### Screening crystals of space group Cm by Young's modulus

The question is which of 10 crystals of space group Cm has a Young's modulus of 90.8 GPa, within 6.0 GPa. The Young's modulus is calculated for one candidate at a time with HSE06 in the unnamed code. Earlier calculations provide the formation energy for all candidates, listed here.

```
candidate     formation energy (eV/atom)
BaSr3CaO5                        -2.7223
Al2B4Sb2AsP3                     -0.0653
ZnGaCuS3                         -0.7942
Zn3Be3TeSe5                      -0.7671
Mg2Cd2TeS3                       -1.0545
AlB2SbAsP                        -0.0130
Mg2Cd2Te3S                       -0.8973
Al2B4Sb2As3P                     -0.0111
Zr4Si3Ge5                        -0.6673
GaCdCuS3                         -0.7144
```

For crystals of space group Cm, those whose formation energy is higher have mostly had a Young's modulus that is higher as well, according to earlier results. That guides which candidate comes next. I start with Mg2Cd2TeS3, which gives 48.6 GPa. That is too low, so the next candidate should have a higher formation energy: Zr4Si3Ge5, with -0.6673 eV/atom. It gives 223.1 GPa. A linear estimate from the last two results gives a formation energy of about -0.9609 eV/atom. The closest remaining candidate is Mg2Cd2Te3S (-0.8973 eV/atom). Its result is 41.2 GPa. The last two results, on a straight line, call for a formation energy near -0.8346 eV/atom. ZnGaCuS3 comes closest with -0.7942 eV/atom and gives 91.8 GPa. The search is complete after four runs, since this crystal is the one that was looked for.